At which thickness of a film with (10-10) faces does the ionisation energy of ZnS (P6_3mc) come to 5.860 eV, within 0.006 eV? This was determined from PBE calculations in Quantum ESPRESSO. Only the settings 6.7, 10, 13.3 and 16.7 Å are accessible in the present set of runs.

Our initial setting of 13.3 Å gives 5.838 eV.

This is too low. Since one run does not show which direction to take, a second run was made at 6.7 Å, giving 5.954 eV.

With the target bracketed by 6.7 Å and 13.3 Å, a run at the intermediate setting 10 Å yields 5.858 eV.

The result agrees with the target of 5.860 eV within the tolerance, so the search stopped here.